At which pressure does the minimum direct gap of LiBr (rock salt) reach 5.2 eV, within 0.1 eV? We answer this with PBE calculations in the unnamed plane-wave code. The choice is limited to 0, 1.8, 4.2, 9, 18, 30 and 45 GPa, the only settings at which runs can be made.

The first run, at 4.2 GPa, gives 5.5 eV. Too high. To learn which way to move, we run a second time at 0 GPa and get 4.9 eV. A straight line through the last two runs reaches the target at about 2.1 GPa. The nearest available setting is 1.8 GPa, which gives 5.2 eV. The result is within the tolerance, so no more runs are needed. The search took three runs.

The table below lists all runs described above, in the order in which they were made.

\begin{tabular}{lr}
\hline
pressure (GPa) & minimum direct gap (eV) \\
\hline
4.2 & 5.5 \\
0 & 4.9 \\
1.8 & 5.2 \\
\hline
\end{tabular}